Out of 10 crystals that contain bismuth, I wanted one whose density of states near the Fermi level came to 0.603 states/eV per atom within 0.020 states/eV per atom. I ran WC calculations in GPAW, one candidate after another. The structures were not relaxed in these runs, as that had already been done with PBE. Each candidate's mean atomic mass was known in advance and is given here.

```
candidate,structure,mean atomic mass (u)
Sc2TaBiN4,P-6m2,67.0
Y4Pd4SiBi,P4/m,101.8
Sr2NbBiO6,P4/mmm,57.3
Sr2TiBiSe6,P4/mmm,90.6
SnPbBiSb,R3m,164.2
PbBi,CsCl type,208.1
Y4InPd4Bi,P4/m,110.5
GaInBi2,P4/mmm,150.6
HgBiO2,P6_3/mmc,110.4
Ba2TaBiO6,P4/mmm,76.1
```

I relied on a trend seen in earlier results for crystals that contain bismuth: a higher mean atomic mass mostly came with a higher density of states near the Fermi level.

1. My first pick was Sr2TiBiSe6, with a result of 0.475 states/eV per atom.
2. Too low, so I moved to a higher mean atomic mass and tried Y4InPd4Bi, whose mean atomic mass is 110.5 u. The result was 0.640 states/eV per atom.
3. A linear estimate from the previous two results put the target at a mean atomic mass near 106.0 u. Next was Y4Pd4SiBi, whose mean atomic mass of 101.8 u was the closest left, and it came out at 0.596 states/eV per atom.

That was within the tolerance of the target, so this crystal was the one I was looking for.